Which of 13 magnesium vacancies has a defect formation energy of 8.3 eV, within 0.3 eV? To answer this, the defect formation energy was calculated one candidate at a time using PBE in VASP 6.6.1.

Earlier calculations provide the outward shift of the neighbours of all the candidates, and these values are collected in the following table.

| candidate | crystal structure | defect | mean outward shift of neighbours (Å) |
|---|---|---|---|
| Mg4Si3SnN8 | C2 | Mg vacancy (site 3 of 3), cell of 31 atoms | 0.092 |
| MgZn2O3 | Cm | Mg vacancy (site 1 of 2), cell of 23 atoms | 0.212 |
| Mg4TeSeS2 | P3m1 | Mg vacancy (next to 3 S and 1 Se), cell of 31 atoms | 0.059 |
| Mg6SbAs3 | Cm | Mg vacancy (site 1 of 6), cell of 29 atoms | 0.022 |
| Mg4SnPbO8 | F-43m | Mg vacancy, cell of 27 atoms | 0.190 |
| Mg2AsI | R3m | Mg vacancy (4-fold site), cell of 27 atoms | 0.340 |
| Mg2Zn2CdO5 | R3m | Mg vacancy (site 1 of 2), cell of 29 atoms | 0.279 |
| MgGeN2 | R-3m | Mg vacancy, cell of 27 atoms | 0.074 |
| Mg5Hg3 | P6_3/mcm | Mg vacancy (5-fold site), cell of 31 atoms | -0.119 |
| LiMgH3 | R3c | Mg vacancy, cell of 69 atoms | 0.127 |
| Mg | R-3m | Mg vacancy (site 2 of 2), cell of 26 atoms | -0.026 |
| Mg3Zn2CdO6 | P3m1 | Mg vacancy (site 3 of 3), cell of 35 atoms | 0.315 |
| MgGaInO4 | R3m | Mg vacancy, cell of 27 atoms | 0.157 |

Earlier results for magnesium vacancies show that those with a larger outward shift of the neighbours mostly also have a higher defect formation energy, and this trend was used to guide the choice of candidates.

The first candidate is the Mg vacancy in LiMgH3, whose defect formation energy comes out as 6.1 eV. Since the result is too low, I chose a crystal with a larger outward shift of the neighbours next, namely the Mg vacancy in MgZn2O3 (0.212 Å), and it gives 7.9 eV. This is too low, so the next candidate should have a larger outward shift of the neighbours: the Mg vacancy in Mg2Zn2CdO5, with an outward shift of the neighbours of 0.279 Å, which gives 8.2 eV. This meets the target of 8.3 eV within the tolerance, so the search ends with this crystal after three runs.